The task is to find the biaxial strain in the (001) plane at which the mean nearest-neighbour distance of HfCo2MoSi2 (Pmc2_1) reaches 2.398 Å, within 0.001 Å. We answer it with PBE calculations in CP2K 2026.2. Calculations are available only at -1.5, -0.75, 0, +0.75 and +1.5 %, so the answer has to be chosen from among these settings.

A first calculation at 0 % yields 2.395 Å.

The result up to now is too low. It is known that stretching a crystal usually moves its atoms apart, so the setting should be changed in that sense, and we therefore try +0.75 %, obtaining 2.398 Å.

Since this lies within the tolerance of the target value, we stop here, having made two runs in total.